The question is at which strain along [0001] under uniaxial stress the band gap of CdZnS2 (P3m1) comes to 1.21 eV, within 0.01 eV. The runs use PBEsol in VASP 6.6.1. The available settings are -1, 0, +1 and +2 %. No other setting can be run.

The first run, at −1 %, gives 1.36 eV.
The value from the first run is too high. That run used an extreme setting, so only one direction is left. We take 0 % next. The result is 1.32 eV.
Drawing a straight line through the last two results points to about +2.8 %. The next run is at +2 %, the nearest possible. It gives 1.21 eV.
This lies within the tolerance. The search is complete after three runs.